# Density of ZnCdBr2Cl2 (Cm) as a function of biaxial strain in the (100) plane

The goal is the biaxial strain in the (100) plane at which ZnCdBr2Cl2 (Cm) has a density of 4.38 g/cm³, to within 0.01 g/cm³. Runs use PBE+D3(BJ) in VASP 6.6.1. Only the settings 0, +1, +2 and +3 % are available for runs.

The first run, at 0 %, gives 4.48 g/cm³. Stretching a crystal usually lowers its density. With the value so far too high, the search continues at +2 %, which yields 4.38 g/cm³. This is within the tolerance, so the search ends.